Goal: among 14 crystals that contain chlorine, find one with a band gap of 4.2 eV within 0.2 eV. The band gap is computed with r2SCAN+D4 in the unnamed plane-wave code for one candidate after another.

I start from the mean atomic mass, which is available for all candidates:

```
candidate                   mean atomic mass (u)
AlCl3 (C2/m)                                33.3
ScCl3 (R-3)                                 37.8
CuCl2 (C2/m)                                44.8
ZrCl2 (R3m)                                 54.0
WCl4 (C2/m)                                 65.1
CaCl2 (P4_2/mnm)                            37.0
CrCl2 (Pnnm)                                41.0
CsPbCl3 (cubic perovskite)                  89.3
NaCl (CsCl type)                            29.2
KCl (rock salt)                             37.3
CsCl (CsCl type)                            84.2
NiCl2 (R-3m)                                43.2
MgCl2 (R-3m)                                31.7
WCl6 (R-3)                                  56.6
```

Earlier results for crystals that contain chlorine show that those with a higher mean atomic mass mostly have a smaller band gap. This relation guides the choice among the candidates.

For CuCl2, the first candidate, I get 0.7 eV. The value lies below the target, which points to a lower mean atomic mass. The next candidate is NaCl, with 29.2 u, and it yields 5.0 eV. From the last two runs, a straight line reaches the target at a mean atomic mass of about 32.1 u. I took MgCl2 (31.7 u), the nearest one left, and got 6.4 eV. The result for MgCl2 moved away from the target, against the rule of thumb, so mean atomic mass is not the only factor. I continue the search. Since the result is above the target, I picked a crystal with a higher mean atomic mass: NiCl2, at 43.2 u. It gives 2.2 eV. A straight line through the last two points gives a target mean atomic mass of roughly 37.7 u. Among those left, ScCl3 is closest at 37.8 u, and its result is 4.2 eV. That is within tolerance of the target, so this is the crystal the search was for.